Goal of this workflow: a band gap of 1.838 eV (within 0.010 eV) for FeTeSe (Pmn2_1), reached by adjusting the strain along [010] under uniaxial stress. Each run is a B3LYP calculation in VASP. We started from structures that had been relaxed with PBEsol. Calculations are possible at -1.5, -0.75, 0, +0.75 and +1.5 %, and at no other settings.

Our first setting is 0 %, which gives 1.793 eV.

We are below the target, but one run does not give us a slope. At +0.75 %, the next run gives 1.737 eV.

The last two results, joined by a straight line, point to about -0.60 %. Running at the nearest available setting, -0.75 %, gives 1.842 eV.

Since the value is within the tolerance, the workflow stops at this point.